## Finding the biaxial strain in the (0001) plane that gives SnSeS (P3m1) a target mean nearest-neighbour distance

The task is to find the biaxial strain in the (0001) plane at which SnSeS (P3m1) has a mean nearest-neighbour distance of 2.6358 Å, to within 0.0010 Å. The calculations use SevenNet-0+D3(BJ) in SevenNet. Keep in mind that runs are possible only at -1.6, -0.8, 0, +0.8 and +1.6 %.

We start at 0 % and obtain 2.6495 Å. So far the result is too high. We know that stretching a crystal usually moves its atoms apart, and this tells us which side to move to. The next setting is −1.6 %, and it gives 2.6355 Å. With this, we are within the tolerance of the target, and no further runs are needed. If we interpolate between the runs, the value of exactly 2.6358 Å falls at about −1.566 %.